Using optB88-vdW in CP2K 2026.2, we vary the strain along [0001] under uniaxial stress for CsSbP2O8 (P-3) until its effective hole mass comes to 2.588 mₑ, within 0.008 mₑ. The set of possible settings is limited to -1.6, -0.8, 0, +0.8 and +1.6 %.

The first run, at 0 %, gives 2.503 mₑ. The value is below the target. Since one run gives no direction, we try -1.6 % next, which gives 2.433 mₑ. From the last two runs, a linear estimate places the target at about +1.94 %. At +1.6 %, the nearest available setting, we obtain 2.590 mₑ. The run at +1.6 % gives 2.590 mₑ, which meets the target of 2.588 mₑ. This took three runs.